Question: which of 9 crystals of space group Imm2 reaches a formation energy of -0.67 eV/atom, within 0.09 eV/atom? I compute candidates one by one using PBE in SIESTA 5.4.2. Known volumes per atom from earlier calculations, one per candidate:

```
candidate,volume per atom (Å³)
Al5SbP4,22.75
Al3Sb2P,26.97
TiTa2MoO8,11.67
TiNiPt,14.04
TiTa2VO8,11.37
Sc2GeTe3Se,28.62
BaSrCuO3,16.35
CoNiIrSi6,14.05
TaVN2,9.92
```

Among crystals of space group Imm2, a larger volume per atom has mostly gone with a higher formation energy in earlier results. This guides which candidate I try next.

I start with CoNiIrSi6, which gives -0.45 eV/atom.

Too high. I pick TiTa2MoO8, with a smaller volume per atom of 11.67 Å³, and get -2.69 eV/atom.

From a straight line through the two latest results, the target lies near a volume per atom of 13.82 Å³. TiNiPt, with 14.04 Å³, is closest and gives -0.68 eV/atom.

That puts it within the tolerance of the target, so this is the crystal sought, found after three runs.